### Search among crystals of space group Cc that contain oxygen for a target density

Sought is the crystal among 12 crystals of space group Cc that contain oxygen with a density of 3.63 g/cm³, within 0.07 g/cm³. The density is calculated one candidate at a time with MACE-MPA-0 in MACE.

The candidates are listed with their known mean atomic mass.

\begin{tabular}{lr}
\hline
candidate & mean atomic mass (u) \\
\hline
YNbMn2O6 & 38.8 \\
Mg2SiGeO6 & 24.5 \\
TiSiO4 & 23.3 \\
Mg2SiSnO6 & 29.1 \\
ScBS2O & 27.2 \\
CO2 & 14.7 \\
SiGeN2O & 28.9 \\
YMg2NbO6 & 32.6 \\
Na4CuO3 & 25.4 \\
Al2Ga2CO4 & 29.9 \\
HfGeN2O & 59.0 \\
YMg2VO6 & 28.4 \\
\hline
\end{tabular}

In choosing among the candidates, use is made of the observation that, for crystals of space group Cc that contain oxygen, a higher mean atomic mass mostly goes with a higher density. For TiSiO4, the first candidate, the density comes out as 1.99 g/cm³. Since the value is too low, YNbMn2O6 is calculated next for its higher mean atomic mass of 38.8 u. The result is 4.53 g/cm³. From a straight line through the two latest results, a mean atomic mass of about 33.3 u is expected. Of the remaining crystals, YMg2NbO6 (32.6 u) is nearest, giving 4.00 g/cm³. A linear estimate from the last two results places the target near a mean atomic mass of 28.3 u. The closest remaining candidate, YMg2VO6 at 28.4 u, yields 3.67 g/cm³. The target of 3.63 g/cm³ is met by YMg2VO6 at 3.67 g/cm³ after four runs.